Runs with PBEsol in VASP determine at which pressure the elastic constant C13 of GaN (wurtzite) equals 138 GPa, within 2 GPa. For this question, the workflow performs runs at 0, 4, 8 and 12 GPa and at no intermediate setting.

The search begins at 0 GPa, with a result of 92 GPa.

The opening run at the extreme setting falls short of the target. This leaves settings on one side only, and 4 GPa comes next, with a result of 107 GPa.

A straight line through the last two runs reaches the target at about 12.3 GPa. The nearest available setting is 12 GPa, which gives 139 GPa.

This value falls within the tolerance, and the search concludes.

The table below lists all runs described above in the order in which they were made.

| pressure (GPa) | C13 (GPa) |
|---|---|
| 0 | 92 |
| 4 | 107 |
| 12 | 139 |